At what biaxial strain in the (10-10) plane is the minimum direct gap of SrBi2O6 (P-31m) equal to 1.829 eV, within 0.008 eV? SCAN+rVV10 calculations in VASP give the answer. The search is limited to 0, +1.5, +3 and +4.5 %, as runs at other settings are not possible.

First run: 0 %, result 1.869 eV. Starting at the extreme setting left a value that is too high. Every remaining setting lies on one side. The next run uses +1.5 % and gives 1.829 eV. That result is close enough to 1.829 eV. The search stops after two runs.